### Searching among crystals with the rock-salt structure for a prescribed shear modulus

We search 11 crystals with the rock-salt structure for one with a shear modulus of 33 GPa to within 6 GPa, computing each candidate in turn with PET-OMat-S in UPET 0.3.1.

Previous calculations provide the following values of mean nearest-neighbour distance for the candidates:

| candidate | mean nearest-neighbour distance (Å) |
|---|---|
| TmN | 2.406 |
| SiC | 2.030 |
| TaN | 2.209 |
| HgS | 2.790 |
| RbF | 2.870 |
| HfC | 2.322 |
| BaS | 3.229 |
| MgTe | 2.986 |
| LaAs | 3.098 |
| InN | 2.357 |
| TlBr | 3.386 |

Prior data on crystals with the rock-salt structure link a larger mean nearest-neighbour distance with a lower shear modulus in most cases. This relation directs the search. For SiC, the first candidate, the shear modulus comes out as 244 GPa. To lower the result, the search moves to a larger mean nearest-neighbour distance with BaS (3.229 Å), which gives 24 GPa. Drawing a straight line through the last two results suggests a mean nearest-neighbour distance near 3.180 Å. The nearest remaining candidate is LaAs (3.098 Å), giving 36 GPa. After three runs, this crystal is identified as the one sought.